## Searching crystals that contain nitrogen for a given band gap

Among 11 crystals that contain nitrogen, one with a band gap of 1.627 eV is sought, within 0.070 eV. The band gap comes from WC runs in FLEUR MaX-R8.1, one candidate after the other. Atomic positions and cells were first relaxed with PBE.

Candidates with their known mean atomic mass:

| candidate | structure | mean atomic mass (u) |
|---|---|---|
| Al2GaInN4 | P3m1 | 36.8 |
| SrMg2N2 | P-3m1 | 32.8 |
| In2PN | P-4m2 | 68.7 |
| YN | NiAs type | 51.5 |
| AlGaPN | P-6m2 | 35.4 |
| YAlN2 | P3m1 | 36.0 |
| Hf3TiN4 | Pm-3m | 79.9 |
| Sc2GaN3 | P-3m1 | 33.6 |
| Sc4GaN5 | C2/m | 32.0 |
| Ge3N4 | I-43d | 39.1 |
| TaW2CN2 | Amm2 | 98.1 |

Earlier results for crystals that contain nitrogen suggest that a higher mean atomic mass usually comes with a smaller band gap. The search uses this. Starting with YN gives 0.220 eV. Too low. Next comes SrMg2N2, with a lower mean atomic mass of 32.8 u. Result: 1.663 eV. This crystal meets the target of 1.627 eV, and the search ends after two runs.